Using VASP 6.6.1 with PBE, runs for CrP (Pnma) at different values of biaxial strain in the (100) plane are made until the volume per atom comes within 0.03 Å³ of 11.48 Å³. Only -4.5, -3, -1.5 and 0 % are available as settings for the runs.

Starting point -1.5 % yields 11.88 Å³. Because stretching a crystal usually gives it more volume, a value that is too high means stepping toward -3 %. Result: 11.66 Å³. A straight line through the last two runs reaches the target near -4.2 %. The nearest available setting is -4.5 %, which gives 11.46 Å³. That is within tolerance, so the search stops here.